**Searching crystals that contain beryllium for a target band gap**

The aim is to find, among 12 crystals that contain beryllium, a crystal whose band gap is 1.609 eV within 0.200 eV. We use revPBE in GPAW 26.7.0 and calculate one candidate at a time. All calculations start from structures relaxed with PBE. The mean atomic mass is already known for every candidate and is listed below.

| candidate | mean atomic mass (u) |
|---|---|
| MgBe3O4 (I-42m) | 14.4 |
| Be3Cd3Se5S (P3m1) | 65.9 |
| Be3CdO4 (I-42m) | 25.4 |
| Be4AlCu (F-43m) | 21.1 |
| BeTe (wurtzite) | 68.3 |
| Zn2Be2SeS3 (P3m1) | 40.5 |
| Be3HgO4 (I-42m) | 36.5 |
| BeSO4 (I-4) | 17.5 |
| BePdF6 (R-3) | 28.7 |
| ZnBe3O4 (I-42m) | 19.6 |
| BeSO4 (F-43m) | 17.5 |
| LiBeAs (P4/nmm) | 30.3 |

Earlier results for crystals that contain beryllium show that those with a higher mean atomic mass mostly have a smaller band gap. This guides the choice of candidates.

Our first choice is Be3CdO4, with a result of 3.053 eV. The result is above the target. Next is Be3HgO4, with a higher mean atomic mass of 36.5 u, which gives 1.622 eV. This is the crystal we were after, which ends the search after two runs.